In this exercise, we search 13 crystals that contain cobalt for one with a Debye temperature of 602.7 K, to within 10.0 K. Each candidate is calculated separately with PET-OMat-S in UPET.

For each candidate, the volume per atom is known from earlier calculations, as shown in the table.

```
candidate          volume per atom (Å³)
Al2CoNi (P4/mmm)                 11.845
Cd3CoSe4 (Amm2)                  27.598
TiCoCuRu (P4mm)                  13.004
Co4N (Pm-3m)                     10.287
TiCoRu3Si10 (R3m)                15.017
Co7Ni (Fm-3m)                    10.841
TaCo2O4 (Imma)                   11.616
Co2Cu3IrWMo (Pm)                 12.895
Fe3CoNi4B4 (Amm2)                 8.774
CoSnN2 (P3m1)                    13.090
FeCoNi2 (P4mm)                   11.017
CoAg2SiTe4 (I-4)                 29.658
VGaCo2 (Pm-3m)                   12.117
```

We pick candidates with one trend in mind. In earlier results for crystals that contain cobalt, a larger volume per atom mostly came with a lower Debye temperature.

Starting with Co4N, we get a Debye temperature of 536.7 K.

That is too low, so the next candidate should have a smaller volume per atom: Fe3CoNi4B4, with 8.774 Å³. It gives 600.6 K.

That is close enough to the target of 602.7 K, so the search ends with this crystal after two runs.